Finding the biaxial strain in the (001) plane that gives ZnSnAs2 (I-42d) the wanted maximum zone-centre phonon frequency without LO shift

Calculations with UPET at the PET-MAD-S 1.6 level are employed to determine the biaxial strain in the (001) plane at which the maximum zone-centre phonon frequency without LO shift of ZnSnAs2 (I-42d) equals 241.8 cm⁻¹ within 0.5 cm⁻¹. It should be kept in mind that the available settings are limited to -1, -0.5, 0, +0.5 and +1 %.

Starting at 0 %, one obtains 236.3 cm⁻¹.

This value is too low, and since a single run cannot show which direction to take, a second run is made at -1 %, giving 241.5 cm⁻¹. This value is within the tolerance of the target, so no further runs were needed, and the search was complete after two runs.